# Reaching a set density in PbF2 (Pnma) by changing the biaxial strain in the (001) plane

For PbF2 (Pnma), which biaxial strain in the (001) plane brings the density to 8.24 g/cm³, within 0.02 g/cm³? We calculate it with vdW-DF-cx, using SIESTA. The settings we can actually compute are 0, +1.2, +2.4 and +3.6 %, and no others.

The first run, at 0 %, gives 8.49 g/cm³. So far the result is too high. The physics helps here: stretching a crystal usually lowers its density. Following that, we run +1.2 % and obtain 8.36 g/cm³.

Fit a straight line to the last two results and the target lands at roughly +2.3 %. At +2.4 %, the nearest setting, we get 8.24 g/cm³. That lands within the tolerance around the target 8.24 g/cm³, and we stop.